This section determines the strain along [110] under uniaxial stress at which the volume per atom of YAl8Cu4 (I4/mmm) reaches 15.013 Å³, within 0.020 Å³, using PET-OMAD-S calculations in UPET. Runs can be carried out at -3, -1.5, 0, +1.5 and +3 %, and at no other setting.

At 0 %, the initial run gives 14.897 Å³. It is known that stretching a crystal usually gives it more volume. As the result so far is too low, the search moves to +1.5 %, where the value is 15.003 Å³. The target of 15.013 Å³ is thereby met within the tolerance, and the search ends after two runs.